Task: find which of 14 films that contain mercury has an ionisation energy of 5.90 eV, within 0.03 eV. The ionisation energy is calculated for one candidate at a time with r2SCAN in VASP. The mean nearest-neighbour distance of each candidate is known from earlier calculations and is listed below.

| candidate | crystal structure | film | mean nearest-neighbour distance (Å) |
|---|---|---|---|
| Hg3TeSe2(110) | – | 7 Å, Se at the surface | 2.707 |
| Cd5HgS6(010) | Cm | 6.3 Å | 2.492 |
| CdHg2Te3(11-20) | P3m1 | 4.6 Å | 2.763 |
| ZnHgTeSe(11-20) | R3m | 6.4 Å | 2.545 |
| HgPbS2(11-20) | R3m | 8.2 Å | 2.554 |
| CsYHgSe3(110) | Cmcm | 12.2 Å | 2.821 |
| HgCdTe2(11-20) | P3m1 | 6.9 Å | 2.787 |
| Cd2HgTe2S(010) | Imm2 | 4.5 Å | 2.632 |
| HgSe(110) | zinc blende | 6.5 Å | 2.627 |
| ZnHgTeS(11-20) | P3m1 | 6.5 Å | 2.407 |
| Zn4HgTe5(11-20) | R3m | 4.4 Å | 2.591 |
| HgTe(110) | zinc blende | 9.2 Å | 2.771 |
| ZnHgSeS(11-20) | R3m | 6.0 Å | 2.388 |
| Hg3Te2Se(100) | I-4m2 | 6.8 Å | 2.727 |

The choice of candidates follows a trend seen earlier for films that contain mercury. Where the mean nearest-neighbour distance is larger, the ionisation energy is mostly lower.

Run 1: HgPbS2(11-20), 5.37 eV.

The result is too low. ZnHgSeS(11-20), with a smaller mean nearest-neighbour distance (2.388 Å), follows and gives 5.92 eV.

This is the crystal that was looked for, and the search ends.